The question is which of 15 crystals that contain aluminium has a volume per atom of 10.41 Å³, within 0.30 Å³. We calculate the volume per atom for one candidate at a time, with LDA in SIESTA 5.4.2.

The following table gives the known mean atomic mass of the candidates.

| candidate | structure | mean atomic mass (u) |
|---|---|---|
| Sc3AlN4 | P-43m | 27 |
| TiAlRu2 | Heusler | 69 |
| AlIn2N3 | I-4m2 | 50 |
| Al4AgRhRu2 | R-3m | 65 |
| TaAl10Fe | P312 | 42 |
| Sc2AlN3 | P-3m1 | 26 |
| Al3NiPt | P3m1 | 67 |
| Sc3AlB2N6 | Cm | 22 |
| AlIn2N3 | Imm2 | 50 |
| AlGa2InSb4 | Cm | 96 |
| AlB2SbP2 | P3m1 | 39 |
| KAlRu2O6 | Imm2 | 36 |
| Al2Ga2SbN3 | Cm | 45 |
| YAl3N4 | C2/m | 28 |
| AlAgO2 | P6_3/mmc | 42 |

To guide the choice, we rely on a trend seen in earlier results for crystals that contain aluminium: where the mean atomic mass is higher, the volume per atom is mostly larger as well.

1. We start with YAl3N4 and obtain a volume per atom of 9.76 Å³.
2. We are below the target and go to a higher mean atomic mass: the calculation for KAlRu2O6, with a mean atomic mass of 36 u, yields 10.38 Å³.

This crystal is therefore the one we were looking for, and the search ends after two runs.